Sought: a crystal, out of 11 sheets that contain selenium, whose electron affinity is within 0.07 eV of 3.94 eV. Method: LDA. Program: CP2K 2026.2. One candidate per run. All structures had been relaxed with r2SCAN+D3(BJ) before these calculations. The candidates and their band gap, taken from earlier calculations:

```
candidate	form	band gap (eV)
GaSe	4 layers	1.0
AlIn3Se4	single layer	1.5
Bi2Sb2Te5Se	single layer	0.7
Sb6Te7Se2	single layer	0.6
Mo5Te2Se8	single layer	1.4
MoSeS	4 layers	1.0
ZrSn3Se8	2 layers	0.2
ScSiSe3	2 layers	1.2
ZrSeS	single layer	0.5
InSe	single layer	1.4
AgBiP2Se6	4 layers	1.1
```

The selection uses a trend seen in earlier results for sheets that contain selenium: a larger band gap mostly comes with a smaller electron affinity.

The first candidate is AgBiP2Se6. Its electron affinity comes out as 4.42 eV.

Since the result exceeds the target, the search turns to Mo5Te2Se8, whose band gap is larger, at 1.4 eV. Its result is 3.92 eV.

This crystal satisfies the tolerance for the target value 3.94 eV, which ends the search after two runs.